The target is an ionisation energy of 4.466 eV, within 0.100 eV. There are 12 films that contain phosphorus to choose from. Candidates are calculated one by one, using PBE in the unnamed code.

We start from known values. Earlier calculations give the mean nearest-neighbour distance of all candidates, listed here.

| candidate | crystal structure | film | mean nearest-neighbour distance (Å) |
|---|---|---|---|
| AlTlAsP(010) | Pm | 14.6 Å | 2.46 |
| In4P3N(11-20) | R3m | 10.2 Å | 2.40 |
| Al4GaP5(100) | Imm2 | 7.8 Å | 2.35 |
| Cs4PBr(11-20) | R-3m | 12.5 Å | 3.46 |
| AuPS4(100) | I-4 | 13.1 Å | 2.12 |
| In6Sb3AsP2(10-10) | P31m | 20.1 Å | 2.66 |
| MgGeP2(010) | Pna2_1 | 12.2 Å | 2.36 |
| In6SbAs2P3(10-10) | P31m | 6.5 Å | 2.60 |
| Li5Zn7Cu2P7(110) | – | 14 Å, Cu at the surface | 2.44 |
| Ga6Sb3AsP2(10-10) | P31m | 18.7 Å | 2.47 |
| Ca4P2O(100) | I4/mmm | 4.5 Å | 2.55 |
| GaIn4P5(11-20) | R3m | 8.3 Å | 2.50 |

Earlier results cover films that contain phosphorus. In them, the ionisation energy is mostly lower where the mean nearest-neighbour distance is larger. This helps decide which candidate to try.

The first candidate is Al4GaP5(100). Its ionisation energy comes out at 5.703 eV. The result is above the target. A crystal with a larger mean nearest-neighbour distance is needed. In6Sb3AsP2(10-10) has a mean nearest-neighbour distance of 2.66 Å, and it gives 4.524 eV. The value lies within the tolerance. The crystal we wanted has been found.